I looked for a crystal with a band gap of 1.642 eV, within 0.100 eV, among 12 crystals that contain zinc, working through them one at a time with PBE in GPAW. I should add that the structures used here had already been relaxed with PBEsol.

I started from the known mean atomic mass of each candidate, listed in the table below.

```
candidate,structure,mean atomic mass (u)
Ti2ZnSn,Pmmm,69.96
TiZnCu2S4,Pmn2_1,46.07
Y2ZnSe4,spinel,79.87
ZnCdF4,Cmmm,42.30
Zn3CdSn2O8,Pm,48.14
Zn2PI,R3m,72.16
Zn2CdTe3,I-4m2,104.33
Mg3ZnCd2Se3S3,P31m,58.02
ZnIn4CdSe8,C2,90.63
ScZn2S3F,P-6m2,41.56
MgZnGe2O6,R3,33.09
Na3ZnCl5,I4/mcm,34.62
```

Earlier results for crystals that contain zinc show that those with a higher mean atomic mass mostly have a smaller band gap, and I used this to guide the choice. To begin with I took TiZnCu2S4, which gave 0.893 eV. Being too low, the result pointed to a crystal with a lower mean atomic mass. That was MgZnGe2O6, at 33.09 u, with a result of 3.022 eV. From a straight line through the last two results I estimated a mean atomic mass of about 41.50 u, and ScZn2S3F, at 41.56 u, was the closest one still untried. Its result was 1.660 eV. This is therefore the crystal the search was meant to find, reached after three runs.